This brief records a search for the pressure that brings the elastic constant C33 of InTlSe2 (I4/mcm) to 88.5 GPa, to within 2.0 GPa, using PBEsol as implemented in VASP 6.6.1. Results can be obtained at 0, 1.5, 3, 4.5 and 6 GPa. Intermediate or additional settings are not available.

At 3 GPa, the initial calculation yields 99.2 GPa.

A second run is needed to find the direction, the first value being too high. It is made at 0 GPa and gives 78.8 GPa.

A linear estimate from the last two results places the target near 1.4 GPa. At 1.5 GPa, the closest setting available, the value is 89.2 GPa.

This meets the target within the tolerance. The search concludes after three runs.